Target minimum direct gap among crystals that contain gallium

Which of 12 crystals that contain gallium has a minimum direct gap of 2.3 eV, within 0.1 eV? Minimum direct gap is calculated for one candidate at a time with PBEsol in Quantum ESPRESSO.

Mean atomic mass of the candidates, known in advance:

```
candidate,structure,mean atomic mass (u)
AlGa6InN8,Cm,42.0
Sc2AlGaS6,Cm,37.9
GaIn2SbP2,Imm2,80.5
Sc2AlGaN4,P4/mmm,30.3
YGa2N3,Immm,45.1
ScGaAsN,P3m1,50.9
YSc3Ga3In2N9,P31m,43.8
AlGa2P3,C2,43.2
Al2Ga2SbP3,Pm,51.0
AlGa2SbAs2,Imm2,73.0
Y2AlGa3N6,P3m1,41.5
Zn2Al3GaO8,Cm,29.2
```

In earlier results for crystals that contain gallium, mean atomic mass and minimum direct gap mostly move in opposite directions: a higher mean atomic mass means a smaller minimum direct gap. This informs which candidate is tried.

The search starts with Sc2AlGaS6, which gives 0.8 eV. Too low. Next candidate with a lower mean atomic mass: Zn2Al3GaO8 (29.2 u), result 2.3 eV. This crystal is the one that was looked for.